This section looks for a mean nearest-neighbour distance of 2.1688 Å, to within 0.0400 Å, among 15 crystals with the cubic perovskite structure. The mean nearest-neighbour distance of each candidate is computed separately with PET-MAD-S 1.6+D3(BJ) in UPET. The following table lists the mean atomic mass of each candidate, which is already available.

```
candidate  mean atomic mass (u)
KCdF3                      41.7
CaTiO3                     27.2
CsMgF3                     42.8
CsSnCl3                    71.6
RbMgF3                     33.4
PbTiO3                     60.6
RbCaF3                     36.5
CsPbF3                     79.4
SrTiO3                     36.7
CsPbBr3                   116.0
CsPbI3                    144.2
KTaO3                      53.6
CsSnBr3                    98.3
CsPbCl3                    89.3
BaSnO3                     60.8
```

The choice is guided by earlier results for crystals with the cubic perovskite structure, in which a higher mean atomic mass mostly coincides with a larger mean nearest-neighbour distance. We start with CaTiO3, which gives 2.0781 Å. This lies below the target. With its higher mean atomic mass of 33.4 u, RbMgF3 is calculated next and gives 2.1861 Å. This crystal satisfies the tolerance and is the one looked for, and the search concludes after two runs.